Which share of Ta replaced by Nb gives TaSi3C4 (P3m1) a density of 5.145 g/cm³, within 0.080 g/cm³? We find out by calculation with PBE in VASP 6.6.1. Only the settings 0, 33.3, 66.7 and 100 % are open to us.

The search starts at 66.7 %, which gives 4.597 g/cm³.
This value is too low. One run does not show which way to go. So a second run is made at 100 %, and it gives 4.071 g/cm³.
By a linear estimate, the target lies at about 32 %. The nearest setting available is 33.3 %, which yields 5.123 g/cm³.
The result is close enough to 5.145 g/cm³. The search is complete after three runs.